# Finding the strain along [100] under uniaxial stress at which SiO2 (C222_1) reaches a target density

At which strain along [100] under uniaxial stress does the density of SiO2 (C222_1) reach 2.18 g/cm³, within 0.01 g/cm³? Runs with PBE in VASP answer this. Only the settings -2.4, -1.2, 0, +1.2 and +2.4 % are available for calculation, and no values in between can be run.

First, 0 %: the run gives 2.12 g/cm³.

It is known that stretching a crystal usually lowers its density. Because the current value is too low, the next run used -2.4 % and obtained 2.18 g/cm³.

This is within the tolerance. The search is complete after two runs.